Sought: the biaxial strain in the (001) plane that brings the density of TaAlF5 (Immm) to 5.165 g/cm³, within 0.020 g/cm³. Each run uses PBE+D3(BJ) in the unnamed code. The available settings are 0, +1.5, +3 and +4.5 %. No other setting can be run.

The first run, at +4.5 %, gives 4.906 g/cm³. It is known that stretching a crystal usually lowers its density. Because the current value is too low, the next run used +3 % and obtained 5.041 g/cm³. Drawing a straight line through the last two results puts the target near +1.6 %. The run at +1.5 %, the nearest setting, gives 5.177 g/cm³. At +1.5 %, the value of 5.177 g/cm³ meets the target of 5.165 g/cm³, after three runs in all.